Identifying a crystal of suitable minimum direct gap among crystals that contain nitrogen

This section searches 12 crystals that contain nitrogen for a minimum direct gap of 1.001 eV, with a tolerance of 0.100 eV. Each candidate is calculated in turn with WC using FLEUR. The geometries had been optimized with PBE prior to the calculations reported here.

Each candidate's mean atomic mass is known in advance and appears in the following table.

| candidate | structure | mean atomic mass (u) |
|---|---|---|
| Hf3N4 | Fd-3m | 84 |
| Sc5GaN6 | C2/m | 32 |
| ScBN2 | R3m | 21 |
| AlGaIn2N4 | P3m1 | 48 |
| Sc2AlN3 | I4/mmm | 26 |
| Ga3AlN4 | Pm-3m | 37 |
| AlN | rock salt | 20 |
| AlN | zinc blende | 20 |
| GaAlN2 | P-6m2 | 31 |
| Y2ScInN4 | R-3m | 49 |
| YScAlN3 | P3m1 | 34 |
| Y2ScAlN4 | I4/mmm | 38 |

Among crystals that contain nitrogen, a higher mean atomic mass mostly goes with a smaller value of minimum direct gap, according to earlier results. The search makes use of this.

Starting with ScBN2, the minimum direct gap is found to be 2.553 eV. Because the result is too high, Ga3AlN4 is calculated next. Its mean atomic mass of 37 u is higher, and it yields 0.936 eV. With this result the search for a crystal matching 1.001 eV is complete.